One by one, 13 crystals of space group C2/m that contain oxygen are calculated with SevenNet-l3i5 in SevenNet 0.13.0, with the goal of finding a mean nearest-neighbour distance of 2.119 Å within 0.030 Å.

The known mean atomic mass of each candidate is shown below.

\begin{tabular}{lr}
\hline
candidate & mean atomic mass (u) \\
\hline
Lu2Si2O7 & 47.1 \\
Y4PClO4 & 48.6 \\
ZnAl4SnO8 & 30.0 \\
Zn2Si2GeO8 & 29.8 \\
TaSbO5 & 54.7 \\
TaNbO5 & 50.6 \\
Y4AsClO4 & 53.0 \\
TaAsO & 90.6 \\
Mg5Zn2O7 & 26.0 \\
Mg2Si2GeO8 & 23.5 \\
NaFeO2 & 27.7 \\
LiFeS2O8 & 21.2 \\
Al2FeRuO6 & 30.7 \\
\hline
\end{tabular}

Among crystals of space group C2/m that contain oxygen, a higher mean atomic mass has mostly gone together with a larger mean nearest-neighbour distance in earlier results, and the search makes use of this.

We begin with Al2FeRuO6, for which the calculation gives 1.895 Å.

That falls short of the target, which points to a higher mean atomic mass. The next candidate is Lu2Si2O7 (47.1 u), and it yields 1.745 Å.

Against the guiding tendency, Lu2Si2O7 ends up further from the target, a reminder that the mean atomic mass is not all that counts. We carry on. As the value is too low, the next candidate should have a higher mean atomic mass. For TaAsO, with 90.6 u, the calculation gives 2.122 Å.

This crystal is therefore the one being looked for, and the search stops.